Among 9 crystals of space group Cm, the search looks for one with a band gap of 0.77 eV, within 0.07 eV. Each candidate is calculated separately with PBEsol in VASP 6.6.1. The table below collects the mean nearest-neighbour distance of all candidates, as obtained in earlier calculations.

```
candidate	mean nearest-neighbour distance (Å)
KNO2	1.6436
Sn4Te3S5	2.6669
ZnHg3Te2SeS	2.5694
Zn4HgSe2S3	2.3713
AlGa3Bi2SbP	2.5111
Sn2Sb2Te4Se	2.9154
Sc4Ga3N7	2.1191
Si3GeSnPb3	2.5502
HfGa2MoO8	1.8705
```

The choice of candidate follows a trend from earlier results for crystals of space group Cm: where the mean nearest-neighbour distance is larger, the band gap is mostly smaller.

Calculation of Si3GeSnPb3 comes first and gives 0.00 eV. The result is too low, so the next candidate has a smaller mean nearest-neighbour distance: Zn4HgSe2S3, with 2.3713 Å. It gives 0.18 eV. From the last two results, a linear estimate puts the target at about 1.7849 Å in mean nearest-neighbour distance. Among those left, HfGa2MoO8 is nearest at 1.8705 Å, and its result is 1.66 eV. Drawing a straight line through the last two results places the target near a mean nearest-neighbour distance of 2.1717 Å. Next is Sc4Ga3N7 (2.1191 Å), which gives 1.11 eV. The search ends without a match. Based on the results so far and the rule that guided the search, the wanted crystal should have a mean nearest-neighbour distance between 2.1191 Å and 2.3713 Å, but none of the untried candidates falls in this range. The closest result came from Sc4Ga3N7, with 1.11 eV.